**Candidates for a given maximum atomic spin moment from crystals of space group Pm that contain phosphorus**

The goal is to find, among 14 crystals of space group Pm that contain phosphorus, a crystal with a maximum atomic spin moment of 6.94 μB. A deviation of 0.10 μB is accepted. The maximum atomic spin moment of each candidate is computed separately with PBE+U in VASP 6.6.1.

Earlier calculations give the volume per atom for every candidate. The following table lists them.

| candidate | volume per atom (Å³) |
|---|---|
| Fe3NiP4O16 | 11.84 |
| Gd2Mn3Cu9P7 | 14.28 |
| Mn3CoP4O16 | 11.99 |
| Mn3NiP4O16 | 11.76 |
| Mn3CrP4O16 | 11.91 |
| Mn3CuP4O16 | 12.64 |
| Eu2Mn3Cu9P7 | 14.56 |
| TiMn3P4O16 | 12.50 |
| MnFe3P4O16 | 11.96 |
| VFe3P4O16 | 12.03 |
| FeCo3P4O16 | 11.74 |
| V3MnP4O16 | 12.37 |
| Co3SnP4O16 | 12.00 |
| MnCr3P4O16 | 11.47 |

The choice of candidates follows a trend seen in earlier results for crystals of space group Pm that contain phosphorus. In these, a larger volume per atom usually comes with a larger maximum atomic spin moment.

The calculation for FeCo3P4O16 comes first. It yields 4.33 μB. This is too low. A crystal with a larger volume per atom is next: Gd2Mn3Cu9P7, with 14.28 Å³. It gives 6.88 μB. The tolerance is met by this crystal. The search took two runs in total.